The aim of this part of the work was to locate the biaxial strain in its plane for which the band gap of MnBi2Te4 (single layer) equals 0.616 eV within a tolerance of 0.010 eV. The calculations were carried out with PBEsol in FLEUR. Since runs are possible only at -0.8, 0, +0.8 and +1.6 %, the answer is restricted to these values.

At +0.8 %, the initial run gives 0.590 eV. The value is below the target, but a single point cannot reveal which way to move, so a further calculation at 0 % was performed. It gives 0.533 eV. The value moved away from the target with the last step, so a run on the opposite side, at +1.6 %, was carried out and gives 0.638 eV. No available setting reached the target of 0.616 eV within the tolerance. Although it lies between the results for the adjacent settings +0.8 % and +1.6 %, both miss it, with +1.6 % coming closest at 0.638 eV. A straight line between the two results would reach the target at about +1.23 %.